Candidates: 10 crystals that contain chromium. Target: a maximum atomic spin moment of 1.440 μB, within 0.060 μB. Method PBEsol, code VASP 6.6.1, one candidate per run. From earlier calculations, the volume per atom values are as follows.

```
candidate  structure  volume per atom (Å³)
TaCrO4        I4_1md                10.758
ZrCrN2          R-3m                10.043
CrAgS2         P-3m1                16.424
CrCuTe2        P-4m2                26.034
MnCrB8          P2/m                 7.165
CrAgS2          C2/m                18.004
KCrSbAsS7         P1                24.807
HfTiCrN3        I4mm                 9.915
NaCr2O4     I4_1/amd                10.731
KCrSe2           R3m                22.769
```

Trend from earlier results, limited to crystals that contain chromium: larger volume per atom, mostly larger maximum atomic spin moment. Candidates are picked accordingly.

First calculated: CrAgS2 (P-3m1), at 2.847 μB.

To bring the value down, MnCrB8 is taken next, with a smaller volume per atom of 7.165 Å³. It gives 0.552 μB.

Linear estimate: volume per atom about 10.748 Å³. Nearest remaining candidate: TaCrO4, at 10.758 Å³. Result: 2.740 μB.

From the last two points, a linear estimate points to a volume per atom of roughly 8.623 Å³. HfTiCrN3, with 9.915 Å³, is the nearest candidate left. Its result is 2.227 μB.

Outcome: none. Interval for the volume per atom, from the results and the search rule: 7.165 Å³ to 9.915 Å³. Untried candidates in that interval: none. Closest result: HfTiCrN3, 2.227 μB.